Finding a target transverse speed of sound among crystals of four elements

Here we search 15 crystals of four elements for a transverse speed of sound of 3.60 km/s, allowing 0.10 km/s. The calculations use PET-OMat-S in UPET and treat one candidate at a time. Earlier calculations provide the mean nearest-neighbour distance of every candidate, which we collect here.

```
candidate,structure,mean nearest-neighbour distance (Å)
ZrHfCo4Si4,Cmmm,2.369
Na2In3AgS6,C2/m,2.701
Ge2SnTe2Se,Cm,2.803
Ni4CuAgSn2,R-3m,2.565
MnCoCu5Pd,Pmm2,2.543
Ag4Bi4Se7S,R3m,2.871
Al6Sb2As3P,C2,2.496
AlGa2In2P5,I-4m2,2.432
Ti2VCN2,Immm,2.095
TaNbAsP,Imm2,2.567
MgSnBiP,I2_12_12_1,2.662
AlIn2AsN4,Pm,1.962
AlTlAg2S4,I-4,2.394
MgPb2Se2S,P3m1,2.890
Sc2AlInN4,Cmmm,2.183
```

To choose among the candidates, we use a trend seen in earlier results for crystals of four elements: those with a larger mean nearest-neighbour distance mostly show a lower transverse speed of sound. For Ni4CuAgSn2, the first crystal we calculate, the transverse speed of sound is 1.58 km/s. This is too low, so we turn to a crystal with a smaller mean nearest-neighbour distance: Ti2VCN2, whose mean nearest-neighbour distance is 2.095 Å. It gives 5.58 km/s. The last two results give a linear estimate. The target should lie at a mean nearest-neighbour distance of about 2.328 Å. Among those left, ZrHfCo4Si4 is closest at 2.369 Å. It yields 3.60 km/s. This crystal is the one we were looking for, so the search ends here.